Among 15 films with (010) faces, we looked for one with a minimum direct gap of 3.1 eV, within 0.1 eV. The minimum direct gap was calculated with r2SCAN+D3(BJ)-ATM in the unnamed plane-wave code, candidate by candidate.

Earlier work had computed the mean nearest-neighbour distance for all candidates. The values follow.

```
candidate	crystal structure	film	mean nearest-neighbour distance (Å)
YNbO4(010)	C2/c	16.4 Å	1.9354
ScIn2Cu3O6(010)	C2/m	14.8 Å	1.8948
Mg3Cd2O5(010)	Immm	4.4 Å	2.1408
LaTaO4(010)	P2/c	11.3 Å	1.9791
Al2SiGeO7(010)	Cm	11.8 Å	1.7048
Ga2O3(010)	Pbcn	5.0 Å	1.8730
Y2ScInN4(010)	C2/m	8.4 Å	2.2180
NbGaO4(010)	P2/c	11.1 Å	1.8857
NbVO5(010)	Cm	5.5 Å	1.7326
SrCaZn4P4(010)	C2/m	8.0 Å	2.4796
Ag2S3(010)	Fdd2	12.3 Å	2.2314
Na2LiRh3O6(010)	C2/m	14.1 Å	2.0762
SrCa4O5(010)	C2/m	6.8 Å	2.2452
Nb2Se3(010)	P2_1/m	3.4 Å	2.5162
SiGeO4(010)	P2_1/c	10.9 Å	1.7610
```

Earlier results for films with (010) faces showed a pattern. Those with a larger mean nearest-neighbour distance mostly had a smaller minimum direct gap. This guided the choice.

1. First came ScIn2Cu3O6(010). Its minimum direct gap was 0.8 eV.
2. The result was below the target. We chose Al2SiGeO7(010), whose mean nearest-neighbour distance was smaller at 1.7048 Å. It gave 3.8 eV.
3. The linear estimate gave a mean nearest-neighbour distance of about 1.7491 Å. SiGeO4(010), at 1.7610 Å, was the nearest candidate left. Its result was 3.8 eV.
4. Above the target. A crystal with a larger mean nearest-neighbour distance was needed. We took NbGaO4(010) (1.8857 Å), which gave 3.2 eV.

That result lay within the tolerance. This was the crystal looked for, found after four runs.